Among 11 films with (001) faces, a crystal with an electron affinity of 1.4 eV, within 0.2 eV, was sought by calculating the electron affinity of one candidate after another with SCAN in VASP 6.6.1. All calculations start from geometries that had been relaxed with PBEsol.

For each candidate, the band gap had already been calculated. These values are as follows.

| candidate | crystal structure | film | band gap (eV) |
|---|---|---|---|
| SnTe(001) | rock salt | 15.7 Å | 0.201 |
| Cd2P3I(001) | C2/c | 7.4 Å | 0.339 |
| ZrO2(001) | I4_1/amd | 5.3 Å | 4.115 |
| RbBr(001) | rock salt | 17.0 Å | 4.935 |
| NaF(001) | rock salt | 6.9 Å | 6.496 |
| YNbO4(001) | P2/c | 7.9 Å | 3.972 |
| MgO(001) | rock salt | 6.3 Å | 4.073 |
| GeO2(001) | rutile | 8.7 Å | 1.066 |
| YN(001) | – | 15 Å, Y at the surface | 0.520 |
| Ti3SO5(001) | – | 14 Å, S at the surface | 2.310 |
| Sc3Al2N5(001) | Immm | 22.8 Å | 0.916 |

The choice was guided by earlier results for films with (001) faces, in which a larger band gap usually accompanied a smaller electron affinity. The first candidate is Ti3SO5(001), whose electron affinity comes out as 5.2 eV. As the value is above the target, NaF(001) is chosen next for its larger band gap of 6.496 eV, and it gives 0.7 eV. Too low a value calls for a smaller band gap, so RbBr(001), with 4.935 eV, follows and gives 1.2 eV. This crystal is therefore the one that was sought, and the search ended there.